Target: a density of 8.29 g/cm³ ± 0.02 g/cm³ for CrMo3N4 (P2/m), by adjusting the biaxial strain in the (001) plane. Calculations: PET-OMat-S, UPET. Settings available for runs: 0, +1, +2 and +3 %. Intermediate values are not covered.

We start at 0 % and obtain 8.52 g/cm³. So far the result is too high. It is known that stretching a crystal usually lowers its density, so +1 % is the next setting to try. It gives 8.41 g/cm³. A linear estimate from the last two points puts the target near +2.1 %. We run at +2 %, the closest setting, and get 8.30 g/cm³. The result lies within the tolerance, and the search ends after three runs.